Which biaxial strain in the (0001) plane gives AlBPN (P3m1) a mean nearest-neighbour distance of 1.797 Å, within 0.001 Å? Runs with PW91 in SIESTA settle it. Runs are possible only at the following settings: 0, +0.8, +1.6 and +2.4 %.

A run at 0 % yields 1.785 Å.
+0.8 % comes next, because stretching a crystal usually moves its atoms apart and the value so far is too low. It gives 1.791 Å.
A linear estimate from the last two runs puts the target near +1.60 %. The closest setting, +1.6 %, gives 1.797 Å.
This is within the tolerance of the target, so the search ends.

The table gives every run from this text in the order it was made.

| strain (%) | mean nearest-neighbour distance (Å) |
|---|---|
| 0 | 1.785 |
| 0.8 | 1.791 |
| 1.6 | 1.797 |